There are 14 crystals that contain niobium to choose from. We want one whose density of states at the Fermi level is 1.047 states/eV per atom, to within 0.050 states/eV per atom. The density of states at the Fermi level is calculated for each candidate in turn, with the unnamed plane-wave code at the PBE level. The mean nearest-neighbour distance of every candidate is already known from earlier calculations. Here they are.

| candidate | structure | mean nearest-neighbour distance (Å) |
|---|---|---|
| Nb2S5 | P2/m | 2.3430 |
| TiNbMn2O6 | R3 | 1.9833 |
| ZrNb2 | Fmmm | 2.8078 |
| TiNb | Pmmn | 2.7471 |
| Ta3NbC4 | Pm-3m | 2.2393 |
| TiNbMo2 | Heusler | 2.7687 |
| HfNbPb2O6 | P4mm | 2.1481 |
| Ca2ZrNbO6 | I4/m | 2.1265 |
| NbN | rock salt | 2.2106 |
| Sr2NbPbO6 | P4/mmm | 2.2289 |
| Nb2S5 | I4/mmm | 2.3365 |
| Ti3NbSi2Ge2 | Pm | 2.5946 |
| TiNb | CsCl type | 2.8293 |
| NbMoO4 | Cmmm | 2.0093 |

Earlier results for crystals that contain niobium show a trend. Those with a larger mean nearest-neighbour distance mostly have a higher density of states at the Fermi level. We use this to guide the choice.

1. First up is HfNbPb2O6, with a density of states at the Fermi level of 0.540 states/eV per atom.
2. The value falls short. Nb2S5 (P2/m) has a larger mean nearest-neighbour distance, namely 2.3430 Å. We calculate it and get 0.729 states/eV per atom.
3. A straight line through the last two points hits the target near a mean nearest-neighbour distance of 2.6709 Å. The best remaining match is TiNb (Pmmn), at 2.7471 Å. Its result is 1.031 states/eV per atom.

Result: TiNb (Pmmn) gives 1.031 states/eV per atom, which meets the target.